# Which of the crystals that contain nitrogen has the wanted band gap

The aim is to find, among 13 crystals that contain nitrogen, one with a band gap of 3.48 eV, within 0.10 eV. Candidates are calculated one by one with B3LYP in VASP 6.6.1. Structures had been relaxed with PBE before these calculations. For every candidate the mean atomic mass is known in advance:

```
candidate              mean atomic mass (u)
AlFeN2O8 (C2)                          19.9
Sc2InN3 (P-3m1)                        41.1
GaIn5N6 (P3m1)                         60.7
ScN (zinc blende)                      29.5
AlIn5N6 (P3m1)                         57.1
Sc3InN4 (P2_1/m)                       38.2
GaN (P6_3/mmc)                         41.9
Y2Sc4Al3GaIn2N12 (C2)                  37.8
Sn3N4 (I-43d)                          58.9
GaIn3N4 (P-43m)                        58.8
AlN (wurtzite)                         20.5
YSc2AlGaInN6 (C2)                      39.5
YAl2N3 (Cm)                            30.8
```

In earlier results for crystals that contain nitrogen, mean atomic mass and band gap mostly move in opposite directions. A candidate with a higher mean atomic mass is therefore expected to have a smaller band gap.

1. First: ScN. Result: 4.05 eV.
2. The last result is too high. A higher mean atomic mass points to Sc3InN4 (38.2 u), which gives 2.38 eV.
3. By a straight line through the two latest results, the target lies near a mean atomic mass of 32.5 u. YAl2N3, at 30.8 u, is nearest and gives 3.87 eV.
4. Since the value is too high, Y2Sc4Al3GaIn2N12 is tried next for its higher mean atomic mass of 37.8 u. It gives 3.25 eV.

The search stops here. Judging by the results and the rule that guided the search, a crystal with 3.48 eV should have a mean atomic mass from 30.8 u to 37.8 u. No candidate still untried has a mean atomic mass in that window. The closest was Y2Sc4Al3GaIn2N12, with 3.25 eV.